Calculations with r2SCAN in GPAW were used to find the biaxial strain in the (001) plane that brought the volume per atom of BaPd2 (cubic Laves) to 21.76 Å³, within 0.02 Å³. Only the settings 0, +0.8, +1.6 and +2.4 % were available for runs.

A first calculation at +0.8 % gave 21.89 Å³. Result too high. Because stretching a crystal usually gives it more volume, the search moved to 0 %, which returned 21.76 Å³. That met the target within the tolerance. The search was closed after two runs.